The question was which of 10 crystals of space group P3m1 that contain selenium would give a maximum zone-centre phonon frequency without LO shift of 246.11 cm⁻¹, with a tolerance of 8.00 cm⁻¹. Candidates were calculated one after the other with PET-MAD-S 1.6 in UPET 0.3.1. The volume per atom of each candidate was already known from earlier calculations and is listed below.

```
candidate   volume per atom (Å³)
Cu6TeSe5                  20.477
Mg4TeSe2S                 27.085
Zn3TeSe2                  24.655
Zn2Cd2SeS3                23.190
SnPb2Se2S                 27.962
MgSnPbSe3                 25.837
CdPbSe2                   33.747
Cd2HgTe2Se                33.273
Cu6SeS5                   17.255
MgHg7Se2S6                26.570
```

Previous results for crystals of space group P3m1 that contain selenium pointed to a lower maximum zone-centre phonon frequency without LO shift in those with a larger volume per atom, and this served as the guide for the search.

First, Cd2HgTe2Se was calculated, giving a maximum zone-centre phonon frequency without LO shift of 171.14 cm⁻¹. With the result too low, we chose SnPb2Se2S, whose volume per atom of 27.962 Å³ was smaller. Its calculation gave 189.19 cm⁻¹. The value fell short of the target, so the search turned to a crystal with a smaller volume per atom, Zn3TeSe2 at 24.655 Å³. The result was 238.91 cm⁻¹. This was the crystal in question, found after three runs.